On the strain along [010] under uniaxial stress at which SnSiO4 (C2) attains a set volume per atom

Sought: the strain along [010] under uniaxial stress at which the volume per atom of SnSiO4 (C2) reaches 18.67 Å³, within 0.01 Å³. This is answered by calculations with MACE-MPA-0 in MACE 0.3.16. Calculations are possible at 0, +0.5, +1 and +1.5 % and at no other setting.

First, 0 % is tried, giving 18.56 Å³. So far the result is too low. It is known that stretching a crystal usually gives it more volume. The next setting was therefore +0.5 %, which gave 18.61 Å³. A linear estimate from the last two runs puts the target near +1.10 %. The closest setting available is +1 %, which gives 18.67 Å³. The target is reached within the tolerance, and the search is stopped.